For LiS (P6_3/mmc), I want to know at which share of S replaced by Se the band gap equals 1.995 eV to within 0.070 eV. I run VASP with G0W0@PBE at a series of settings to find out. Before these calculations, the structures had been relaxed with r2SCAN. Runs are possible only at 0, 25, 75 and 100 %, so the answer has to come from these settings.

At 75 % I get 1.315 eV. The value is below the target, and with a single point I cannot tell which way to move. I tried 25 % next and got 2.037 eV.

This is within the tolerance, so I stopped the search after two runs. From interpolation between the runs, I put the exact point for 1.995 eV at about 27.9 %.